The question now is at which thickness of a film with (010) faces the ionisation energy of SiGeO4 (P2_1/c) reaches 8.808 eV, to within 0.010 eV. I answer it with r2SCAN+D3(BJ)-ATM calculations in the unnamed plane-wave code. Keep in mind that the only settings I am able to compute are 4.4, 6.6, 8.7 and 10.9 Å.

Starting at 4.4 Å, I find 9.076 eV. My first run used a setting at one end of the range, and the value came out too high. That leaves settings on one side only, so I try 8.7 Å next, which gives 8.869 eV. The value moved towards the target without reaching it, so I go further, to 10.9 Å. It gives 8.810 eV. That is within the tolerance, so I stop here.